## The net spin moment per atom of crystals that contain iron and the choice of one crystal to match a target

Using AM05 in VASP, we calculated the net spin moment per atom of one candidate at a time, looking among 10 crystals that contain iron for a value of 0.899 μB within 0.060 μB. The structures used here had first been relaxed with a different method, PBEsol. Earlier calculations had given the density of states near the Fermi level for every candidate. These values are collected in the following table.

| candidate | DOS within 0.2 eV of the Fermi level (states/eV per atom) |
|---|---|
| KFe2As2 (I4/mmm) | 0.861 |
| FeNi2Si (Heusler) | 0.909 |
| MnFe3 (R-3m) | 1.207 |
| Fe2CoNi2 (R3m) | 1.128 |
| CaMnFeP2 (I-4m2) | 0.858 |
| Fe3Ni (Cu3Au type) | 1.426 |
| MnFe3 (Cmmm) | 1.069 |
| FeNiB2 (Amm2) | 0.488 |
| MnFePdPt (Cmmm) | 0.993 |
| Ba2NbFeO6 (P4/mmm) | 0.258 |

For crystals that contain iron, earlier results indicated that a higher density of states near the Fermi level mostly went with a larger net spin moment per atom. We used this to choose among the candidates.

1. The first candidate was MnFe3 (R-3m), whose net spin moment per atom came out as 1.815 μB.
2. Being too high, the result led to the choice of CaMnFeP2, a crystal with a lower density of states near the Fermi level of 0.858 states/eV per atom, which yielded 0.074 μB.
3. From the last two results, a linear estimate gave a density of states near the Fermi level of about 1.023 states/eV per atom. Of those not yet calculated, MnFePdPt was nearest at 0.993 states/eV per atom. It gave 1.804 μB.
4. Drawing a straight line through the last two results, we estimated that the target lay at a density of states near the Fermi level of about 0.922 states/eV per atom. The closest remaining candidate was FeNi2Si (0.909 states/eV per atom), which gave 0.755 μB.

The search was closed after four runs. Based on what had been computed and on the rule that steered the choice of candidates, a density of states near the Fermi level between 0.909 states/eV per atom and 0.993 states/eV per atom was expected for the wanted crystal. No untried candidate fell between those bounds. The result nearest to the goal was 0.755 μB, obtained for FeNi2Si.